Searching crystals of space group R3m for a given volume per atom

Our target is a volume per atom of 13.536 Å³, within 0.800 Å³, among 11 crystals of space group R3m. The volume per atom is calculated one crystal at a time with PBE in GPAW. Each candidate's mean atomic mass is known in advance, and the table lists it.

| candidate | mean atomic mass (u) |
|---|---|
| LuYBiSb | 148.7 |
| SnSeS | 76.6 |
| Zr2NiPtSn2 | 112.3 |
| SnPbBiSb | 164.2 |
| GaInSb2 | 107.0 |
| Mg2HfTiO6 | 37.1 |
| MgSnAs2 | 73.2 |
| BaTi2PbO6 | 53.6 |
| Al3Fe3Se4O4 | 44.9 |
| Cu2BiCl | 92.9 |
| LiAgIBr | 80.4 |

Earlier results give a guide for crystals of space group R3m: when the mean atomic mass is higher, the volume per atom is mostly larger as well.

The first candidate is MgSnAs2, and its volume per atom comes out as 28.576 Å³. Above the target, so we choose Mg2HfTiO6, whose mean atomic mass of 37.1 u is lower, and obtain 13.171 Å³. That is within the tolerance, so the search is over.